At which share of Ca replaced by La does CaIn (I4/mmm) reach a volume per atom of 27.3 Å³, within 0.1 Å³? This is answered with PBEsol calculations in VASP. Only the settings 0, 25, 50, 75 and 100 % are available for calculation.

The first run, at 50 %, gives 28.4 Å³.
Too high a value results. A second run at 25 % is made to find the direction and gives 28.0 Å³.
The last step went the right way but not far enough. The next run, further on at 0 %, gives 27.3 Å³.
The target is met within the tolerance. The search ends with this run.